# Adjustment of thickness of a film with (110) faces to obtain a given band gap in AlP (zinc blende)

At which thickness of a film with (110) faces does the band gap of AlP (zinc blende) come to 2.5 eV, within a tolerance of 0.1 eV? This is established through calculations with TPSS using VASP 6.6.1. The crystal structures used in these calculations had previously been relaxed with PBE. For this purpose, computations are limited to the values 3.9, 7.8, 11.7 and 15.6 Å.

The starting point is 7.8 Å, which gives 1.5 eV. The value falls short of the target, but one run gives no indication of the direction to take. A second run at 11.7 Å gives 1.4 eV. The previous run departed further from the target. The search accordingly continues at 3.9 Å, in the opposite direction, and returns 2.4 eV. This agrees with the target within the tolerance, so no further calculation is required.